This search goes through 15 crystals that contain selenium for a band gap of 4.15 eV, within 0.10 eV. PBEsol0 calculations in VASP treat one candidate at a time. All geometries come from an earlier relaxation with PBEsol.

Each candidate's mean atomic mass, known beforehand, is given below.

\begin{tabular}{lrr}
\hline
candidate & structure & mean atomic mass (u) \\
\hline
Mg3ZnSe2S2 & Fmm2 & 45.04 \\
ScAgSeS & Cc & 65.96 \\
Sb2SeSI2 & Pmn2\_1 & 101.39 \\
MgHgSe2 & P-4m2 & 95.71 \\
Rb2Pd3Se4 & Fddd & 89.56 \\
Zn2SeS & Cm & 60.45 \\
HgSe & zinc blende & 139.78 \\
Sr6SeCN2 & P4/mmm & 64.47 \\
Zn2TeSe & P3m1 & 84.33 \\
Hg4SeS3 & P-43m & 122.19 \\
NaAgSe & P4/nmm & 69.94 \\
Zn2SeS & P-4m2 & 60.45 \\
Zn2Sn2SeS3 & P3m1 & 67.92 \\
Zn3HgTe3Se & R3m & 107.31 \\
Cs2YAsSe & P-6m2 & 101.72 \\
\hline
\end{tabular}

Earlier results for crystals that contain selenium suggest that a higher mean atomic mass usually comes with a smaller band gap. The search uses this. First: Zn2SeS (Cm). Result: 3.41 eV. Since the value is too low, Mg3ZnSe2S2 is tried next for its lower mean atomic mass of 45.04 u. It gives 4.11 eV. This crystal meets the target of 4.15 eV, and the search ends after two runs.